Calculations with PET-MAD-S 1.6 in UPET are used to find at which thickness of a film with (11-20) faces the mean nearest-neighbour distance of NbN (WC type) comes to 2.111 Å, within 0.003 Å. Calculations can be done at 5.9, 7.3, 8.8 and 10.3 Å only.

First run: 10.3 Å, giving 2.169 Å. The search started at an end of the range. That result is too high. The remaining settings all lie on one side. We run 7.3 Å next and obtain 2.150 Å. The direction was right, the step too short. We continue to 5.9 Å and get 2.112 Å. This value is within the tolerance of the target. The search took three runs in total.

The full list of runs is given below, in run order.

| thickness (Å) | mean nearest-neighbour distance (Å) |
|---|---|
| 10.3 | 2.169 |
| 7.3 | 2.150 |
| 5.9 | 2.112 |